**Finding a target maximum zone-centre phonon frequency without LO shift among crystals of three elements**

Which of 12 crystals of three elements has a maximum zone-centre phonon frequency without LO shift of 503.6 cm⁻¹, within 20.0 cm⁻¹? To find out, the maximum zone-centre phonon frequency without LO shift is calculated with PBE in CP2K 2026.2 for one candidate at a time. The following table gives the volume per atom for each candidate. All values come from earlier calculations.

```
candidate         structure  volume per atom (Å³)
KTaO3      cubic perovskite                 12.83
ScTaMo2                P2/m                 17.50
WSiC2                  P3m1                 11.70
HfSnO4                 Cmmm                 12.71
TiIrO4               P2_1/c                  9.88
ZnCuO2               P4/mmm                  9.96
InAlSb2                P3m1                 33.44
Al3As2P                P3m1                 22.66
AlInO3             P6_3/mmc                 11.33
LiScS2                 R-3m                 18.06
CsLaCl4                R-3m                 34.99
PdIrSi2                Pmm2                 14.10
```

Earlier results for crystals of three elements show that those with a larger volume per atom mostly have a lower maximum zone-centre phonon frequency without LO shift. We use this to guide the choice among the candidates.

The first candidate is WSiC2. Its maximum zone-centre phonon frequency without LO shift is 766.5 cm⁻¹.

We are above the target, so a crystal with a larger volume per atom comes next. For Al3As2P, with 22.66 Å³, the value is 419.8 cm⁻¹.

From a straight line through the two latest results, the target should be near a volume per atom of 20.01 Å³. The nearest candidate left is LiScS2, at 18.06 Å³, with a result of 367.1 cm⁻¹.

With LiScS2 the value moves away from the target, which shows that the volume per atom is not the only factor. We carry on with the search. We are below the target, so a crystal with a smaller volume per atom comes next. For KTaO3, with 12.83 Å³, the value is 506.2 cm⁻¹.

Since the result falls within the tolerance, the search ends with this crystal.